Using PBE in Quantum ESPRESSO 7.5, we look for the biaxial strain in the (11-20) plane that brings the band gap of MgTiB2O6 (R-3) to 2.844 eV, with a tolerance of 0.005 eV. The available settings are limited to -1.6, -0.8, 0, +0.8 and +1.6 %.

The first run, at 0 %, gives 2.890 eV. Too high so far. To see which way the value moves, we make a second run at +1.6 %, which gives 2.802 eV.

Drawing a straight line through the last two results, we expect the target near +0.84 %. We take the closest available setting, +0.8 %, and get 2.847 eV. The result falls within the tolerance, so the search is finished after three runs.